A target band gap among crystals of space group I-4m2 that contain nitrogen

We look for a crystal with a band gap of 0.862 eV, give or take 0.080 eV, among 12 crystals of space group I-4m2 that contain nitrogen. Each candidate is calculated in turn with WC in FLEUR. Structural relaxation was done beforehand with PBEsol.

Below are the candidates together with their known mean atomic mass.

| candidate | mean atomic mass (u) |
|---|---|
| AlGa2N3 | 35 |
| Ga3P2N | 48 |
| AlB2PN2 | 18 |
| Al3P2N | 26 |
| InB2PN2 | 33 |
| In3SbN2 | 82 |
| Ti2Mo2CN | 52 |
| LiNb2InN4 | 45 |
| YSc2InN4 | 44 |
| Sc2AlN3 | 26 |
| B3AsN2 | 23 |
| LiTaNbInN4 | 56 |

In crystals of space group I-4m2 that contain nitrogen, as earlier results show, the band gap mostly decreases as the mean atomic mass becomes higher. This served as our guide in the search. First we calculate Ga3P2N and obtain 0.207 eV. Too low, so we move to a lower mean atomic mass. The candidate InB2PN2 has 33 u and gives 0.000 eV. The result for InB2PN2 moved away from the target, against the rule of thumb, so the mean atomic mass is not all that counts. We continue the search. To bring the value up, we take AlB2PN2, which has a lower mean atomic mass (18 u). This gives 0.874 eV. This is the crystal we were looking for, so the search ends here.